# Searching crystals of space group P3m1 for a crystal with the wanted band gap

The task is to find, among 13 crystals of space group P3m1, one whose band gap is 1.545 eV, within 0.060 eV. I calculate candidates one by one with AM05 in SIESTA. I relaxed the crystal structures beforehand with PBEsol, a different method from the one behind these values.

The table below lists the mean atomic mass of each candidate, which is already known.

| candidate | mean atomic mass (u) |
|---|---|
| TaSiC2 | 58.26 |
| ZnHgS2 | 82.52 |
| Ga6AsP5 | 54.01 |
| AlGa3In2As6 | 76.28 |
| AlGa3In2N6 | 45.82 |
| Al3NiPt | 66.94 |
| Ge2SnSe3 | 83.48 |
| AlGa3In2P6 | 54.30 |
| AlGa3In2Sb6 | 99.70 |
| ZnInNiBi | 111.97 |
| GeSn | 95.67 |
| Mg4TeSe2S | 51.85 |
| Al5InN6 | 27.81 |

For crystals of space group P3m1, earlier results show the band gap mostly falling as the mean atomic mass rises. I use this to pick the next candidate.

First comes AlGa3In2As6. Its band gap is 0.151 eV.

Since the result lies below the target, I pick AlGa3In2N6, whose mean atomic mass is lower at 45.82 u. It gives 0.798 eV.

The result falls short, so a crystal with a lower mean atomic mass comes next. For Al5InN6 (27.81 u) I get 1.515 eV.

This lies within the tolerance, so the search ends with this crystal after three runs.